# Ni3B (Pnma): reaching a target volume per atom by varying the pressure

For Ni3B (Pnma), the task is to find the pressure at which the volume per atom comes to 9.00 Å³, give or take 0.02 Å³. The runs were done with PBEsol in Quantum ESPRESSO 7.5. One thing to be aware of is that the setting cannot be varied freely. Runs are possible at 0, 3, 6 and 12 GPa and at no other values.

I started at 0 GPa, which gives 9.09 Å³.

The current result is too high, and pressure lowers the volume per atom. Putting those two together, the next setting to try was 3 GPa. It gave 8.99 Å³.

Since this is within the tolerance, the search is finished, with two runs in total.

Exactly 9.00 Å³ would lie at about 2.70 GPa, judging by interpolation between the runs.